The search looked for a density of 3.8 g/cm³, within 0.2 g/cm³, among 15 crystals that contain oxygen. Each candidate was calculated in turn in VASP at the r2SCAN level. The candidates are listed below with their known mean atomic mass.

```json
[
  {"candidate": "LaTiTaNbO8", "structure": "P2", "mean atomic mass (u)": 49.05},
  {"candidate": "BaPbO2", "structure": "P4/mmm", "mean atomic mass (u)": 94.13},
  {"candidate": "FePO4", "structure": "Pnma", "mean atomic mass (u)": 25.14},
  {"candidate": "LuAlSi2O7", "structure": "C2/c", "mean atomic mass (u)": 33.65},
  {"candidate": "Na3TaO8", "structure": "I-42m", "mean atomic mass (u)": 31.49},
  {"candidate": "CaZn3O4", "structure": "Cm", "mean atomic mass (u)": 37.53},
  {"candidate": "W3MoO12", "structure": "Pmm2", "mean atomic mass (u)": 52.47},
  {"candidate": "SrLaInO4", "structure": "I4mm", "mean atomic mass (u)": 57.91},
  {"candidate": "Ca2ZrTiO6", "structure": "I4/m", "mean atomic mass (u)": 31.52},
  {"candidate": "HfGeO4", "structure": "P4/nbm", "mean atomic mass (u)": 52.52},
  {"candidate": "ZrSn2Pb3O9", "structure": "Cmmm", "mean atomic mass (u)": 72.95},
  {"candidate": "SiO2", "structure": "P3_121", "mean atomic mass (u)": 20.03},
  {"candidate": "TaFeO4", "structure": "P2/c", "mean atomic mass (u)": 50.13},
  {"candidate": "YSc3ZrHfO10", "structure": "Cm", "mean atomic mass (u)": 40.84},
  {"candidate": "Ba3AsPO8", "structure": "R3m", "mean atomic mass (u)": 49.68}
]
```

The choice of candidates followed earlier results for crystals that contain oxygen, in which a higher mean atomic mass mostly came with a higher density. The search began with BaPbO2, which gave 8.0 g/cm³. A candidate with a lower mean atomic mass was needed because the result was too high. TaFeO4, with 50.13 u, gave 7.6 g/cm³. The value lay above the target, so SiO2, with a lower mean atomic mass (20.03 u), followed. It gave 2.6 g/cm³. Taking a linear estimate through the two latest results, the target corresponded to a mean atomic mass of about 27.25 u. FePO4 came nearest with 25.14 u and gave 3.8 g/cm³. The crystal therefore met the requirement, and the search stopped here.